### Crystals that contain tellurium: screening by density of states near the Fermi level

Target density of states near the Fermi level: 0.51 states/eV per atom, within 0.01 states/eV per atom. Candidates: 13 crystals that contain tellurium. Calculated one by one, PBEsol, SIESTA. Crystal structures: relaxed with rev-vdW-DF2 first. The values here were calculated on those. Known mean atomic mass for each candidate:

| candidate | structure | mean atomic mass (u) |
|---|---|---|
| MnIn2GeTe5 | P3m1 | 111 |
| BeSnTeC | R3m | 67 |
| ZrBeTeC | R3m | 60 |
| VMoTe4 | P-6m2 | 110 |
| MnGa2GeTe5 | P3m1 | 101 |
| TaWTe4 | P-6m2 | 146 |
| Ga2Ge2Te5 | P-3m1 | 103 |
| ScGaGe2Te5 | P3m1 | 100 |
| HfMoTe2S2 | P3m1 | 99 |
| HfTeSe | P-6m2 | 128 |
| BeGeTeC | R3m | 55 |
| TiBeTeC | R3m | 49 |
| GaInGe2Te5 | P3m1 | 108 |

For crystals that contain tellurium, a higher mean atomic mass mostly goes with a lower density of states near the Fermi level. That is from earlier results. We use it to pick the next candidate.

1. Began with VMoTe4, which gives 0.25 states/eV per atom.
2. This is below the target, so a crystal with a lower mean atomic mass is next: BeGeTeC, with 55 u. It gives 0.51 states/eV per atom.

That matches the target of 0.51 states/eV per atom. This is the crystal we looked for.